The task is to find the strain along [110] under uniaxial stress giving ZrTiO4 (I-4m2) a uniaxial stress of -3.2 GPa, to within 0.3 GPa. Runs are done with LDA in VASP 6.6.1. At present, runs can be done only at -2.4, -1.2, +1.2 and +2.4 %.

At +2.4 %, the first run gives 3.3 GPa. So far the result is too high, and more stretching needs more tensile stress. The search therefore moves to -1.2 %, giving -1.6 GPa. A linear estimate from the last two runs puts the target near -2.4 %. We run at -2.4 %, the closest available setting, and get -3.2 GPa. This is within tolerance of the target, so the search ends.